### Crystals that contain magnesium: search for a crystal with the required maximum zone-centre phonon frequency without LO shift

The objective was a maximum zone-centre phonon frequency without LO shift of 261 cm⁻¹, within 6 cm⁻¹, from one of 9 crystals that contain magnesium. Candidates were calculated one after another in UPET with PET-OMAD-S. The mean atomic mass of each candidate was already known and is listed below.

| candidate | mean atomic mass (u) |
|---|---|
| MgZnTe2 (P3m1) | 86 |
| Y3Mg2Sn (P-3m1) | 72 |
| MgCuAg (Imma) | 65 |
| Sr2MgWS6 (I4/m) | 58 |
| MgZn3Hg2S6 (Cm) | 68 |
| MgSe (R3m) | 52 |
| SrMg2InSn (I4mm) | 74 |
| MgZn2S3 (P3m1) | 42 |
| La6MgAl (P4/mmm) | 111 |

For crystals that contain magnesium, earlier results indicated that the maximum zone-centre phonon frequency without LO shift was mostly lower where the mean atomic mass was higher. The search made use of this.

Run one was done for Sr2MgWS6 and gave 426 cm⁻¹.

The value was above the target. MgZnTe2 followed, with a higher mean atomic mass of 86 u, and yielded 261 cm⁻¹.

The calculation for MgZnTe2 gave 261 cm⁻¹, which met the target of 261 cm⁻¹. In total, two runs were needed.